**Selection of a crystal by band gap from crystals of space group Imm2**

The aim is to find, among 12 crystals of space group Imm2, one with a band gap of 2.32 eV, within 0.10 eV. Candidates are calculated one after the other with rSCAN in VASP. The following table gives the mean atomic mass of each candidate, known before the search.

```json
[
  {"candidate": "GeSn", "mean atomic mass (u)": 95.7},
  {"candidate": "Ga7As2P3N2", "mean atomic mass (u)": 54.2},
  {"candidate": "P3N5", "mean atomic mass (u)": 20.4},
  {"candidate": "Zn5TeSeS3", "mean atomic mass (u)": 63.0},
  {"candidate": "BaSrRu2O6", "mean atomic mass (u)": 52.3},
  {"candidate": "SiGe", "mean atomic mass (u)": 50.4},
  {"candidate": "YAlInN3", "mean atomic mass (u)": 45.5},
  {"candidate": "BaSrZr2O6", "mean atomic mass (u)": 50.3},
  {"candidate": "AlGa2Sb3", "mean atomic mass (u)": 88.6},
  {"candidate": "ScAlInN3", "mean atomic mass (u)": 38.1},
  {"candidate": "AlGa2As3", "mean atomic mass (u)": 65.2},
  {"candidate": "Hg5TeSeS3", "mean atomic mass (u)": 130.6}
]
```

Previous results on crystals of space group Imm2 indicate that the band gap is mostly smaller when the mean atomic mass is higher. This trend directs the search.

The calculation for BaSrRu2O6 comes first and yields 0.00 eV.

The result falls short of the target. Next comes P3N5, whose mean atomic mass is lower at 20.4 u. Result: 3.22 eV.

Fitting a straight line to the last two points places the target near a mean atomic mass of 29.3 u. ScAlInN3, with 38.1 u, is nearest among those left and yields 2.35 eV.

The crystal meets the criterion, so no further candidate is needed. Total: three runs.